Which of 12 crystals of space group Amm2 has an effective electron mass of 0.35 mₑ, to within 0.03 mₑ? We calculate the effective electron mass for one candidate at a time, using LDA in CP2K.

The minimum direct gap of every candidate is already known from earlier calculations, and the values are collected in the following table.

```
candidate,minimum direct gap (eV)
KYSn2O6,2.3
La2I3Br3,1.7
MgSn3O4,2.0
GaB5P3N3,0.4
Al2GaB3N6,2.1
Al4As3P,1.4
Y3BiSe2O4,2.0
PbTiO3,2.2
In2IBr,0.9
SnSiO3,2.2
In4SiSnO10,1.6
AlGaIn2AsP3,0.7
```

The search is guided by a trend seen in earlier results for crystals of space group Amm2. In these, the ones with a larger minimum direct gap mostly have a larger effective electron mass as well.

Beginning with La2I3Br3, we find 0.89 mₑ.

Since the result is too high, we choose AlGaIn2AsP3, whose minimum direct gap of 0.7 eV is smaller. The calculation gives 0.09 mₑ.

From a linear estimate through the last two results, the target should lie at a minimum direct gap near 1.0 eV. Of the candidates still open, In2IBr at 0.9 eV is nearest. It gives 0.18 mₑ.

If the last two results are joined by a straight line, the target falls at a minimum direct gap of about 1.3 eV. The remaining candidate closest to this is Al4As3P, with 1.4 eV, and we find 0.36 mₑ.

With this result the search ends, since the crystal matches the target of 0.35 mₑ.